We determine the biaxial strain in the (001) plane at which the band gap of Ca2SiO4 (Pnma) reaches 4.828 eV, within 0.009 eV, using r2SCAN calculations in VASP 6.6.1. Calculations are available only at -4.5, -3, -1.5 and 0 %.

Starting at 0 %, we obtain 4.754 eV.

Because the first run, at the end of the range, produced a value below the target, the search continued on the only side left. The run at −1.5 % gave 4.828 eV.

This value falls within the tolerance, and no further runs are needed.